**Searching among crystals of space group I-42m for a chosen maximum zone-centre phonon frequency without LO shift**

The search covers 12 crystals of space group I-42m, with the goal of a maximum zone-centre phonon frequency without LO shift of 232.45 cm⁻¹ within 30.00 cm⁻¹. One candidate at a time is calculated with PBEsol, run in VASP.

For all candidates, the mean atomic mass is known in advance, as shown below.

```
candidate   mean atomic mass (u)
KMg2InS4                      41
Na2CdSiS4                     39
Ga4SbAs3                      78
SrTi2PbO6                     49
LiLaTi2O6                     34
Li3BiO4                       37
Ga4Sb3As                      90
Rb3TaO8                       47
Ga3InP4                       56
KLi2AsO4                      24
ZnCu2SiSe4                    67
K3TaO8                        36
```

In earlier results for crystals of space group I-42m, candidates with a higher mean atomic mass have mostly had a lower maximum zone-centre phonon frequency without LO shift. This is used here to narrow the choice.

We begin with LiLaTi2O6, for which the calculation gives 822.92 cm⁻¹.

Since the last result is too high, Ga4SbAs3 is chosen next for its higher mean atomic mass of 78 u. The calculation gives 257.22 cm⁻¹.

This crystal is therefore the one that was looked for, and the search ends here.